The task: find the strain along [0001] under uniaxial stress that gives Zr3Si3N8 (R3) a uniaxial stress of −1.36 GPa, within 0.30 GPa. We use PBE in Quantum ESPRESSO 7.5. The available runs use -1, -0.5, +0.5 and +1 %, and nothing lies in between.

A first run at −1 % returns −3.05 GPa.

At this point the value is too low. The next run uses −0.5 %, because more stretching needs more tensile stress, and it gives −1.51 GPa. That is close enough to the target of −1.36 GPa, and the search ends here.